The question addressed is at which biaxial strain in the (0001) plane the strain normal to the plane of Pt2SnS6 (P-3m1) reaches -1.53 %, within 0.30 %. This is answered by PET-OMat-S+D3(BJ) calculations in UPET. Only the settings -2, -1, +1 and +2 % are available for the runs.

A first run was made at -2 %, giving 2.87 %. With the value so far being too high, the search is moved towards +1 %, because a crystal that is stretched in a plane usually gets thinner across it. This run gives -1.46 %. The value is accepted, since it falls within the tolerance of the target. The search ends after two runs.